Using CHGNet 0.3.0 in the chgnet package, I searched for the biaxial strain in the (10-10) plane at which LiMg (WC type) has a minimum optical phonon frequency of 110.8 cm⁻¹, to within 1.0 cm⁻¹. The available runs cover -1.5, -0.75, 0, +0.75 and +1.5 % and nothing in between.

I start at 0 % and get 126.5 cm⁻¹. Since the result is too high and one point gives no direction, I add a run at +0.75 %. It gives 111.0 cm⁻¹. This result meets the target within the tolerance, and two runs were enough.